For ScSb (rock salt), the question is which share of Sb replaced by P gives a shear modulus of 58 GPa, with a tolerance of 2 GPa. The runs use PBEsol in Quantum ESPRESSO 7.5. Calculations are available only at 0, 25, 50, 75 and 100 %.

Starting at 100 %, the result is 69 GPa.

At the first setting, which lies at the edge of the range, the value was too high. The search continues on the only side left, with 75 %, and the result is 58 GPa. The result is within the tolerance, and with that the search is complete after two runs.